BN (zinc blende): control of the band gap by variation of the strain along [001] under uniaxial stress

Calculations with PBEsol, performed in SIESTA 5.4.2, are used to find the strain along [001] under uniaxial stress that brings the band gap of BN (zinc blende) to 4.243 eV within 0.020 eV. Runs are possible at 0, +1.2, +2.4 and +3.6 % only, and no other settings were considered.

Starting at 0 %, the calculation yields 4.383 eV. Since the value at the extreme setting used first was too high, the search was continued on the only remaining side, with +1.2 %. A value of 4.246 eV was obtained. The result therefore agrees with the target of 4.243 eV within the tolerance, so no further runs were made. In total, two runs were required.